At which share of As replaced by P does the mean nearest-neighbour distance of BeGeAs2 (R3m) come to 2.29 Å, within 0.01 Å? Calculations with PBE in GPAW answer this. The accessible settings are limited to 0, 25, 50, 75 and 100 %.

The search starts at 50 %, which gives 2.27 Å.
The value is too low, and the direction of change is not yet known. A second run at 25 % gives 2.29 Å.
The result meets the target of 2.29 Å within tolerance. The search ends after two runs.